### The Grüneisen parameter of crystals that contain zinc: a targeted search

Calculations with PBEsol in VASP 6.6.1 are used to identify which of 14 crystals that contain zinc has a Grüneisen parameter of 1.90, within 0.08. The candidates are treated one at a time. The table below gives, for each candidate, the shear modulus from earlier calculations.

| candidate | structure | shear modulus (GPa) |
|---|---|---|
| MgZn2S3 | P3m1 | 26.70 |
| Ca2ZnN2 | I4/mmm | 48.14 |
| MgZn2Se3 | I-4m2 | 22.62 |
| Zn2AgAu | Heusler | 26.42 |
| ZnGaInTe4 | I-4 | 18.67 |
| ZnCdSeS | R3m | 21.65 |
| MgZn3O4 | Pm-3m | 82.46 |
| BaZn | R-3m | 16.78 |
| MgZnTe2 | P3m1 | 15.46 |
| Li4Zn4AsP3 | P-43m | 52.23 |
| ZnCd2S3 | P3m1 | 20.67 |
| ZnGaInSe4 | I-4 | 21.76 |
| Ba2ZnMoO6 | Fm-3m | 63.35 |
| ZnNiAu2 | P4/mmm | 51.97 |

Among crystals that contain zinc, a higher shear modulus has mostly gone with a larger Grüneisen parameter in earlier results, and the search makes use of this.

Starting with Ca2ZnN2, the calculation gives a Grüneisen parameter of 1.22. The result lies below the target. Moving to a higher shear modulus, the next candidate is Ba2ZnMoO6, at 63.35 GPa, and it gives 1.84. This identifies the crystal sought, after two runs.